**Finding a chosen substitution energy among antimony-doped crystals**

The aim is to find, among 10 antimony-doped crystals, a crystal whose substitution energy is 4.20 eV, to within 0.10 eV. Candidates are calculated one after the other using PET-OMat-S+D3(BJ) in UPET. For each candidate, the change in volume per atom is known from earlier calculations:

```
candidate  crystal structure                                                                defect  change in volume (%)
WMoSe4                 P-6m2                                            Sb-doped, cell of 24 atoms                  3.16
MgCdSn2O6                 R3                                            Sb-doped, cell of 40 atoms                  0.85
Cd4Te3S                 Pmm2                                            Sb-doped, cell of 32 atoms                  1.48
In4Te2SeS               P3m1                                            Sb-doped, cell of 32 atoms                  2.09
HfSeS                   P3m1                                            Sb-doped, cell of 36 atoms                  1.09
ZnTe             zinc blende                                            Sb-doped, cell of 32 atoms                  0.06
Mo2TeSe3                P3m1  Sb-doped, −1.5% biaxial strain in the (0001) plane, cell of 24 atoms                  0.79
Zr3Si5C8                 P-4                                            Sb-doped, cell of 32 atoms                  2.62
MoSe2               P6_3/mmc                                            Sb-doped, cell of 24 atoms                  3.41
KLaTi2O6              P4/mmm                                            Sb-doped, cell of 40 atoms                  1.28
```

For antimony-doped crystals, earlier results point to a simple pattern: the change in volume per atom and the substitution energy tend to rise together. A larger change in volume per atom mostly means a higher substitution energy, and the choice follows from that.

A first calculation for Sb-doped In4Te2SeS yields a substitution energy of 1.45 eV.

That is below the target. Next comes Sb-doped MoSe2, with a larger change in volume per atom of 3.41 %, and it gives 4.43 eV.

A linear estimate based on the last two results gives a change in volume per atom of about 3.31 %. Since Sb-doped WMoSe4 is nearest among those left, at 3.16 %, it is calculated next and gives 4.20 eV.

The result falls within the tolerance, so this crystal is the answer and no more candidates need checking.